**Selecting from crystals that contain silicon by maximum zone-centre phonon frequency without LO shift**

SevenNet-l3i5 calculations in SevenNet 0.13.0, one candidate at a time, are used to find which of 16 crystals that contain silicon has a maximum zone-centre phonon frequency without LO shift of 509 cm⁻¹ to within 30 cm⁻¹.

Earlier calculations give the volume per atom of each candidate:

```
candidate              volume per atom (Å³)
MnPtSi (half-Heusler)                16.980
Mo3SiC2 (P6_3/mmc)                   12.105
TaAlSi2O8 (I-4m2)                     9.998
MoSiGe (P4/mmm)                      14.610
Mg3ZnSi2O8 (Pmc2_1)                  10.772
CoPd2PtSi4 (Pm)                      14.288
Si2Ge3C (I-4m2)                      18.465
NiIrSiGe (Pmn2_1)                    14.160
Sc2CuSiN4 (P-6m2)                    11.433
SiGe2SnO8 (P2)                        9.762
Ni2PtSi4Ge (P2/m)                    14.630
TiSi4C5 (R3m)                        11.013
RuSi2 (fluorite)                     15.337
TiTaSi3Ge (C2)                       14.880
Si2GeSnO8 (Imm2)                      9.543
Si2Ge3Sn2C (Cmm2)                    21.967
```

Earlier results for crystals that contain silicon show that those with a larger volume per atom mostly have a lower maximum zone-centre phonon frequency without LO shift. This guides the choice of the next candidate. The first candidate is MnPtSi. Its maximum zone-centre phonon frequency without LO shift comes out as 189 cm⁻¹. Too low, so a crystal with a smaller volume per atom is next: Mo3SiC2 (volume per atom 12.105 Å³). It gives 494 cm⁻¹. That is within the tolerance around the target of 509 cm⁻¹, so this crystal is the answer. The search took two runs.